Which of 12 crystals of four elements has an elastic constant C12 of 82.63 GPa? A deviation of up to 1.00 GPa is accepted. The elastic constant C12 is computed with PBEsol+U in the unnamed code, for one crystal after another.

Each candidate has a volume per atom from earlier calculations. These values are collected in the following table.

| candidate | structure | volume per atom (Å³) |
|---|---|---|
| KLaSn2O6 | P4/mmm | 13.364 |
| Ba2ZrTiO6 | P4/mmm | 13.634 |
| Ba2ZrHfO6 | P4/mmm | 14.493 |
| KLaZr2O6 | P4/mmm | 13.897 |
| HfTiPb2O6 | P4mm | 13.393 |
| Ba2ZrSnO6 | P4/mmm | 14.310 |
| BaCaZr2O6 | Fm-3m | 14.203 |
| Sr2HfGeO6 | Fm-3m | 12.257 |
| Mg3Zn2CdSe6 | P31m | 25.183 |
| Sr2TiGeO6 | Fm-3m | 11.391 |
| Mg3Zn2CdO6 | P31m | 12.508 |
| BaCaHf2O6 | Fm-3m | 13.963 |

Earlier results for crystals of four elements show that those with a larger volume per atom mostly have a lower elastic constant C12. This guides the choice of candidates. The first calculation is for Sr2HfGeO6. The elastic constant C12 is 105.23 GPa. The target is lower than this result. The next choice is Ba2ZrHfO6, whose volume per atom is larger, at 14.493 Å³. It gives 82.69 GPa. The target of 82.63 GPa is met by this crystal. The search stops after two runs.